Which of 12 crystals that contain aluminium attains a minimum direct gap of 1.310 eV, within a tolerance of 0.200 eV? Candidates are calculated in turn, at the PBE level in Quantum ESPRESSO 7.5. Earlier calculations give the formation energy of each candidate, as listed in the table below.

```
candidate     structure  formation energy (eV/atom)
Al7GaAs4P4         Pmm2                      -0.532
LaLuAl2O6          Imm2                      -3.266
Sc3AlInN5           R3m                      -1.256
La2YAlO6            R-3                      -3.299
Al3GaAsP3          Pmm2                      -0.543
AlGa4As5            R3m                      -0.379
Al2GaInO6         P-3m1                      -2.274
Al2Ga2BP5           R3m                      -0.346
Li3Al2GaO6         P31m                      -2.261
LaAlBi2O6            R3                      -2.069
Al3GaSb2As2        Fmm2                      -0.280
AlH3Se3      P2_12_12_1                      -0.236
```

Which candidate to try is decided with reference to crystals that contain aluminium, for which earlier work shows that a higher formation energy is mostly accompanied by a smaller minimum direct gap.

1. First in line is Al3GaAsP3, with a calculated minimum direct gap of 1.577 eV.
2. The next candidate, Al3GaSb2As2, has a higher formation energy, namely -0.280 eV/atom, since the last result was too high. Its value is 0.486 eV.
3. Joining the last two results by a straight line suggests a formation energy near -0.479 eV/atom. Among those left, Al7GaAs4P4 (-0.532 eV/atom) is the nearest and gives 1.279 eV.

This is the crystal that was looked for, and no further candidates need be examined.